Looking for a target density among crystals that contain silicon

The question here is which of 16 crystals that contain silicon has a density of 3.869 g/cm³, within 0.400 g/cm³. We calculate the density for one candidate at a time with optB88-vdW in CP2K. For each candidate the mean atomic mass is already available:

\begin{tabular}{lrr}
\hline
candidate & structure & mean atomic mass (u) \\
\hline
CoPd3Si2Ge2 & Pm & 72.45 \\
Si3Ge2 & Imm2 & 45.90 \\
BaSi & Cmcm & 82.71 \\
ZnAu2SiSe4 & I-4 & 100.41 \\
TiPtSiGe & Pm & 85.92 \\
Si3Ge5 & Cm & 55.93 \\
TaSi & rock salt & 104.52 \\
WSi & CsCl type & 105.96 \\
SiO2 & Fd-3m & 20.03 \\
LaCo2Si2 & I4/mmm & 62.59 \\
SrCaSi & Pnma & 51.93 \\
TaSiAs & P4/nmm & 94.65 \\
W2SiGe & Cmmm & 117.10 \\
SiSnC2 & P-4m2 & 42.70 \\
Si3Ge & P-4m2 & 39.22 \\
Si2GeSnO8 & Imm2 & 31.29 \\
\hline
\end{tabular}

The choice is guided by a trend seen in earlier results for crystals that contain silicon: the ones with a higher mean atomic mass mostly have a higher density.

First up is WSi, with a density of 12.194 g/cm³. That is too high. The next candidate, Si3Ge, has a lower mean atomic mass (39.22 u) and gives 3.069 g/cm³. A linear estimate based on the last two results lands at a mean atomic mass of about 45.07 u. The nearest remaining candidate, Si3Ge2 (45.90 u), gives 3.501 g/cm³. This is close enough to the target of 3.869 g/cm³, so the search ends with this crystal after three runs.